For SnPbBi2O6 (R32), the band gap depends on the pressure. Runs with PBEsol in VASP 6.6.1 are used to find where it equals 0.716 eV, within 0.010 eV. The available runs are limited to 0, 2.5, 5 and 7.5 GPa.

A first calculation at 0 GPa gives 0.782 eV.
With the first run at the edge of the range and its value too high, one side of the range is closed. The next run is at 2.5 GPa. Its value is 0.718 eV.
The tolerance is satisfied. The search therefore ends.